This record follows a search for the biaxial strain in the (111) plane that brings the mean nearest-neighbour distance of Ga8AsP7 (F-43m) to 2.3967 Å, within 0.0004 Å. All runs used PBE in Quantum ESPRESSO. Calculations are available only at the following settings: 0, +0.75, +1.5 and +2.25 %.

A first calculation at 0 % yields 2.3881 Å. The value so far is too low. Since stretching a crystal usually moves its atoms apart, the next run moves to +1.5 %, which gives 2.3956 Å. Right direction, not far enough. The next run is at +2.25 %, which gives 2.3969 Å. This meets the target within the tolerance. In total the search took three runs.

The table below lists every run described above, in the order in which it was made.

| strain (%) | mean nearest-neighbour distance (Å) |
|---|---|
| 0 | 2.3881 |
| 1.5 | 2.3956 |
| 2.25 | 2.3969 |